The pressure at which the density of LiTaO3 (R-3c) reaches 8.02 g/cm³, within 0.03 g/cm³, was determined from r2SCAN calculations performed with the unnamed code. The available settings are restricted to 0, 4, 8, 12 and 16 GPa.

At 0 GPa, a value of 7.39 g/cm³ was obtained. The value obtained so far was too low. Since pressure raises the density, the search moved to 4 GPa, which gave 7.56 g/cm³.

A linear estimate based on the last two results places the target near 14.8 GPa. The closest available setting is 16 GPa, at which 8.00 g/cm³ was obtained. With this value, the target is reproduced within the tolerance, and the search was terminated.